Which of 11 point defects in crystals that contain cadmium has a change in volume per atom of -1.14 %, within 0.20 %? To find out, I calculated the change in volume per atom with PET-MAD-S 1.6 in UPET for one candidate after another. From earlier calculations I already have the distance to the site's neighbours of every candidate. They are listed here:

```json
[
  {"candidate": "CdPbTeS", "crystal structure": "R3m", "defect": "Al-doped, cell of 28 atoms", "mean distance to neighbours (Å)": 2.786},
  {"candidate": "CdSe", "crystal structure": "wurtzite", "defect": "12.5% Sb", "mean distance to neighbours (Å)": 2.734},
  {"candidate": "Cd6Te2SeS3", "crystal structure": "P3m1", "defect": "In-doped, cell of 36 atoms", "mean distance to neighbours (Å)": 2.631},
  {"candidate": "Sc3Ta3Cd2", "crystal structure": "P-4m2", "defect": "Nb-doped, cell of 32 atoms", "mean distance to neighbours (Å)": 3.001},
  {"candidate": "CdAgSb", "crystal structure": "half-Heusler", "defect": "Si-doped, cell of 24 atoms", "mean distance to neighbours (Å)": 2.678},
  {"candidate": "MgZn2CdO4", "crystal structure": "Pmm2", "defect": "Ga-doped, −3% biaxial strain in the (100) plane, cell of 32 atoms", "mean distance to neighbours (Å)": 1.864},
  {"candidate": "ZnCdSeS", "crystal structure": "P3m1", "defect": "I-doped, cell of 36 atoms", "mean distance to neighbours (Å)": 2.916},
  {"candidate": "ZnCd2Hg3Se6", "crystal structure": "Cm", "defect": "8.33% Cl", "mean distance to neighbours (Å)": 2.948},
  {"candidate": "Cd", "crystal structure": "hcp", "defect": "4.17% Al", "mean distance to neighbours (Å)": 2.923},
  {"candidate": "Cd2TeSe", "crystal structure": "R3m", "defect": "Au-doped, cell of 28 atoms", "mean distance to neighbours (Å)": 2.683},
  {"candidate": "CdAs2", "crystal structure": "I4_122", "defect": "Al-doped, cell of 24 atoms", "mean distance to neighbours (Å)": 2.584}
]
```

Among point defects in crystals that contain cadmium, the earlier calculations mostly pair a larger distance to the site's neighbours with a larger change in volume per atom. I applied this rule only to point defects in crystals that contain cadmium when choosing the next candidate.

For the first candidate, CdSe with 12.5% Sb, I obtained 2.82 %.

Since the result was too high, the next candidate needed a smaller distance to the site's neighbours. I chose Ga-doped MgZn2CdO4, with 1.864 Å, and got -1.41 %.

The value lies below the target, so I went on to Al-doped CdAs2, whose distance to the site's neighbours is larger (2.584 Å). It gave -2.00 %.

Against the rule of thumb, Al-doped CdAs2 took the value further from the target. The distance to the site's neighbours evidently does not decide everything, but I continued the search. To bring the value up, I turned to a crystal with a larger distance to the site's neighbours. That was Au-doped Cd2TeSe, at 2.683 Å, which gave -1.03 %.

With this result within the tolerance, the search is over after four runs, and this is the crystal I was after.